### Effect of strain along [010] under uniaxial stress on the transverse strain of Pt4Si3Ge (Pmc2_1)

The question is at which strain along [010] under uniaxial stress the transverse strain of Pt4Si3Ge (Pmc2_1) reaches 0.38 %, within 0.07 %. We answer it with r2SCAN calculations in VASP 6.6.1. For this question, the choice is limited to -2, -1, +1 and +2 %, since those are the only settings at which runs are possible.

Run 1 is at −2 % and yields 0.71 %. The current value is too high, and a crystal that is stretched in one direction usually shrinks across it. This points to −1 % as the next setting. The run gives 0.35 %.

This is acceptably close to the target of 0.38 %, so the search is complete. Exactly 0.38 % corresponds, by interpolation between the runs, to about −1.08 %.